Finding the strain along [010] under uniaxial stress that gives CdGeI4 (Pm) a chosen band gap

The question here is at which strain along [010] under uniaxial stress the band gap of CdGeI4 (Pm) reaches 1.782 eV, to within 0.006 eV. We answer it with PBE+D3(BJ) calculations in GPAW. The calculations can only be run at the following settings: -2.25, -1.5, -0.75 and 0 %.

A first run at -1.5 % returns 1.743 eV. This is too low, and a single run does not tell us which way to go. So we make a second run, at -2.25 %, which gives 1.704 eV. A linear estimate from the last two runs puts the target at roughly -0.75 %. The nearest setting available is -0.75 %, and the run there yields 1.783 eV. The value is within the tolerance, which completes the search after three runs.

Here are the same runs again as a table, in the order in which they were made.

\begin{tabular}{lr}
\hline
strain (\%) & band gap (eV) \\
\hline
-1.5 & 1.743 \\
-2.25 & 1.704 \\
-0.75 & 1.783 \\
\hline
\end{tabular}